For Al3Ga2InN6 (Cm), we searched for the strain along [001] under uniaxial stress at which the minimum direct gap equals 2.000 eV to within 0.008 eV, using LDA as implemented in CP2K 2026.2. All structures were taken from an earlier relaxation with r2SCAN. Runs could be performed only at -0.5, 0, +0.5 and +1 %.

A first run at 0 % gives 2.054 eV.

The result is too high, but with only one point the direction of change is unknown. A second run at -0.5 % gives 2.090 eV.

The value moved away from the target instead of toward it. A run on the other side, at +0.5 %, yields 2.016 eV.

The value approached the target without reaching it, so the next run is further along, at +1 %. This yields 1.978 eV.

The search ends without a setting that satisfies the tolerance. Although the target of 2.000 eV falls between the results at +0.5 % and +1 %, both miss it by more than the tolerance. The nearer result is that of +0.5 %, at 2.016 eV, and interpolating linearly gives about +0.71 %.